# Tuning the mean nearest-neighbour distance of Co2Ni2RuSi10 (R3m) through the biaxial strain in the (0001) plane

In this exercise we ask at which biaxial strain in the (0001) plane the mean nearest-neighbour distance of Co2Ni2RuSi10 (R3m) reaches 2.292 Å, within 0.002 Å. We answer the question with PBEsol calculations in the unnamed code. You are limited to the settings -3.6, -2.4, -1.2 and 0 %, and no runs can be made at values in between.

A first run at -1.2 % gives a value of 2.288 Å. Our current result is too low, and we know that stretching a crystal usually moves its atoms apart. This tells us which side of the range to search, and the next run, with 0 %, gives 2.298 Å. No available setting meets the target of 2.292 Å. It lies between the results for the neighbouring settings -1.2 % and 0 %, yet both miss it by more than the tolerance allows. Of these, -1.2 % comes closest with 2.288 Å, while linear interpolation between them places the target at roughly -0.7 %.